Picking a crystal with a set maximum zone-centre phonon frequency without LO shift from crystals that contain indium

Which of 12 crystals that contain indium has a maximum zone-centre phonon frequency without LO shift of 489.93 cm⁻¹, within 20.00 cm⁻¹? The maximum zone-centre phonon frequency without LO shift is calculated for one candidate at a time, with PBEsol in the unnamed plane-wave code. Below, the volume per atom of each candidate is given as found in earlier calculations.

| candidate | structure | volume per atom (Å³) |
|---|---|---|
| Al3InBAs5 | R3m | 22.0 |
| Al2InSb2As | Cm | 28.5 |
| In6Ni | P4/mmm | 22.8 |
| InCuO2 | R-3m | 13.6 |
| Sc3InN | Pm-3m | 17.2 |
| In3Au | Pm-3n | 23.0 |
| AlInP2 | Pmn2_1 | 22.7 |
| Ga2InAsN2 | P3m1 | 16.2 |
| AlGaInSb3 | Imm2 | 30.7 |
| AlIn2SbN4 | I-4 | 14.8 |
| InCu7O4 | C2/m | 13.9 |
| ScZnInO4 | R3m | 12.5 |

Within crystals that contain indium, those with a larger volume per atom have mostly shown a lower maximum zone-centre phonon frequency without LO shift in earlier results, and this guides the search.

We start with AlGaInSb3, which gives 314.40 cm⁻¹.

The result lies below the target. The next candidate therefore has a smaller volume per atom: In3Au, at 23.0 Å³, which gives 192.33 cm⁻¹.

Against expectation, In3Au gives a value further from the target, so the volume per atom is only part of the picture. The search continues. To bring the value up, the search moves to a smaller volume per atom. With 13.6 Å³, InCuO2 is chosen, and it gives 655.78 cm⁻¹.

Next comes Sc3InN, whose volume per atom of 17.2 Å³ is closest to the linear estimate of 17.0 Å³. Its result is 488.51 cm⁻¹.

This crystal meets the target within the tolerance, which ends the search after four runs.